The goal was to identify which of 11 crystals that contain gallium has a band gap of 0.81 eV to within 0.08 eV. For this purpose, the band gap was calculated with r2SCAN in VASP, one candidate after another. Prior to these calculations, the crystal structures were relaxed with PBEsol.

As a guide to the search, the table below lists the mean atomic mass of each candidate, which is already known.

| candidate | structure | mean atomic mass (u) |
|---|---|---|
| Al3Ga2InAs3P3 | Cm | 54.41 |
| AlGa2In2As3P2 | Cm | 68.28 |
| Al3GaS6 | R3 | 34.30 |
| ScGaIn2O6 | P-6m2 | 44.03 |
| Al2Ga3Sb5 | Imm2 | 87.19 |
| GaAuTeSe | P3m1 | 118.32 |
| AlGa2P3 | I-4m2 | 43.23 |
| Ga2InSb2P | I-4m2 | 88.13 |
| Ga4SbAs2P | P-42m | 72.68 |
| AlGaO3 | I4/mcm | 28.94 |
| AlGa4As5 | Imm2 | 68.05 |

Among crystals that contain gallium, earlier results indicate that a higher mean atomic mass is mostly accompanied by a smaller band gap. This relation was used to select the next candidate.

The first candidate, ScGaIn2O6, gives a band gap of 2.48 eV.

The value exceeds the target, and we therefore selected Al2Ga3Sb5, whose mean atomic mass of 87.19 u is higher. Its calculation gives 0.82 eV.

The crystal thus meets the target of 0.81 eV within the tolerance and is the one the search was aimed at.